For In4SbAsP2 (P-4m2), which pressure gives a density of 5.591 g/cm³ within 0.030 g/cm³? Calculations with PBEsol in VASP 6.6.1 answer this. Results can be obtained only for 0, 2, 4, 6 and 8 GPa.

Run 1 at 6 GPa gives 5.755 g/cm³. The last result was too high. The next step follows because pressure raises the density. It is 2 GPa, which gives 5.446 g/cm³. A linear estimate puts the target near 3.9 GPa. The run at 4 GPa, the nearest available, gives 5.611 g/cm³. This is within the tolerance. The search ends after three runs.